This memo records a search for the share of Ga replaced by Al at which Ga2O3 (R-3c) reaches a band gap of 2.559 eV, give or take 0.200 eV. All runs use PBEsol in VASP. The settings open to me are 0, 25, 50, 75 and 100 %. Nothing in between can be run.

The first run, at 25 %, gives 3.294 eV. That is too high, and one run does not tell me which direction to go, so I tried 75 % next. It gives 4.771 eV.

From the last two runs, a linear estimate points to about 0 %, so I chose 0 % as the nearest available setting. It gives 2.669 eV. The result is within tolerance of the target, so no further runs are needed. Total: three runs.